This section identifies a crystal among 8 films that contain cadmium whose ionisation energy equals 5.672 eV within 0.030 eV. Each candidate is calculated in turn with PBEsol in Quantum ESPRESSO 7.5. The following table collects the band gap of each candidate as obtained in earlier calculations.

```
candidate,crystal structure,film,band gap (eV)
Cd5Se2S3(100),I-4m2,6.3 Å,1.51
Cd4Te2SeS(11-20),R3m,11.0 Å,1.17
MgCdTe2(11-20),P3m1,4.6 Å,2.60
ZnCdSeS(11-20),R3m,6.1 Å,1.81
CdS2(001),Pa-3,6.3 Å,1.16
Cd2Pb3Te2S3(11-20),R3m,4.2 Å,1.74
BaCdTe2(110),–,"10 Å, Cd at the surface",0.40
CaCd2P2(11-20),P-3m1,8.5 Å,0.72
```

We select candidates using earlier results for films that contain cadmium, in which a larger band gap mostly accompanies a higher ionisation energy.

1. The first candidate is CaCd2P2(11-20), whose ionisation energy comes out at 4.338 eV.
2. To bring the value up, we move to MgCdTe2(11-20), which has a larger band gap (2.60 eV). Its result is 5.808 eV.
3. The result lies above the target, which points to ZnCdSeS(11-20) with its smaller band gap of 1.81 eV. It yields 5.785 eV.
4. The value exceeds the target. We therefore choose Cd5Se2S3(100), whose band gap is smaller at 1.51 eV, and obtain 5.667 eV.

This crystal is therefore the one we look for, and the search ends.